Finding a crystal with a set minimum direct gap among crystals of two elements

Goal: find, among 9 crystals of two elements, a crystal whose minimum direct gap is 1.602 eV give or take 0.100 eV. Method: vdW-DF-C09, code: SIESTA, one crystal per run.

The table below lists the volume per atom of each candidate, taken from earlier calculations.

```
candidate             volume per atom (Å³)
MgO (NiAs type)                        9.7
GaS (P6_3mc)                          21.5
Mg2Si (antifluorite)                  21.5
Li2Se (antifluorite)                  18.0
ZrS2 (R-3m)                           22.0
Li3Sb (Fm-3m)                         17.6
NaN3 (R-3m)                           14.3
AlSb (zinc blende)                    29.8
WO3 (ReO3 type)                       13.9
```

Among crystals of two elements, a larger volume per atom mostly goes with a smaller minimum direct gap, according to earlier results. This tells us where to look first.

We begin with NaN3 and obtain 4.185 eV.

Too high. The next candidate is AlSb, with a larger volume per atom of 29.8 Å³, and it gives 1.480 eV.

Since we fell short, we look for a smaller volume per atom. ZrS2, at 22.0 Å³, gives 1.347 eV.

This goes against our rule of thumb: ZrS2 took us away from the target. So the volume per atom is only a rough guide, and the search goes on. Since we fell short, we look for a smaller volume per atom. GaS, at 21.5 Å³, gives 1.587 eV.

The result lies within the tolerance, so this crystal is the one we wanted.